### Volume per atom of TiW4 (Fmmm) as a function of biaxial strain in the (001) plane

We want the biaxial strain in the (001) plane at which TiW4 (Fmmm) has a volume per atom of 16.254 Å³, give or take 0.030 Å³. I used PBE in SIESTA to find it. At the moment the only settings I can compute are -1.6, -0.8, 0, +0.8 and +1.6 %.

Starting at -0.8 %, I got 16.101 Å³.

The current value is too low. The relevant fact here is that stretching a crystal usually gives it more volume. Following it, the next setting is 0 %. That run gives 16.251 Å³.

That result meets the target within the tolerance. No further runs are needed.